We have 13 crystals that contain gallium. We want one with a minimum direct gap of 0.551 eV, give or take 0.100 eV. Each candidate is calculated separately with PBE in Quantum ESPRESSO 7.5. First, the known values. Earlier calculations give each candidate's formation energy, as listed here.

```
candidate,structure,formation energy (eV/atom)
Be2GaN2Cl,P-6m2,-0.4176
Ba4TaGaO8,C2/m,-2.6848
GaAuO3,C2/c,-0.8046
Al6GaSb7,R3m,-0.1748
La3Al2GaO9,P-3m1,-3.0407
GaN,wurtzite,-0.4604
GaHO2,Pnnm,-1.4918
Al2GaP3,I-4m2,-0.5656
AlGaO3,Cc,-2.3320
GaInO3,R-3c,-1.5710
Al3GaAs3P,Cm,-0.4808
Lu3GaO6,R3,-3.1504
Ga3AsP2,P3m1,-0.3918
```

Among crystals that contain gallium, earlier results link the two properties. A higher formation energy mostly comes with a smaller minimum direct gap. That guides the next choice.

We calculate GaInO3 first and get 1.245 eV. The value is above the target. Next comes a crystal with a higher formation energy: GaAuO3, at -0.8046 eV/atom. Its result is 1.619 eV. The result for GaAuO3 moved away from the target. That goes against the rule of thumb. So the formation energy is not all that matters. To lower the result, we choose a higher formation energy. The candidate Al6GaSb7 (-0.1748 eV/atom) gives 0.601 eV. That result falls inside the tolerance. The search ends here with this crystal, after three runs.